What biaxial strain in the (010) plane brings the in-plane stress of PdPt3SiGe3 (Pm) to 1.60 GPa, within 0.30 GPa? This was settled by calculations with PBEsol, using VASP. The answer has to be looked for among -1.6, -0.8, +0.8 and +1.6 %, since runs are possible at these settings only.

A value of -1.53 GPa was obtained from the first run, at -0.8 %. The run so far gave a value that is too low, and more stretching needs more tensile stress. This points towards +1.6 %, which was run next and gave 3.09 GPa.

A straight line through the last two runs reaches the target at about +0.83 %. The nearest available setting, +0.8 %, was run next and gave 1.58 GPa. This lies within the tolerance, and the search was stopped after three runs.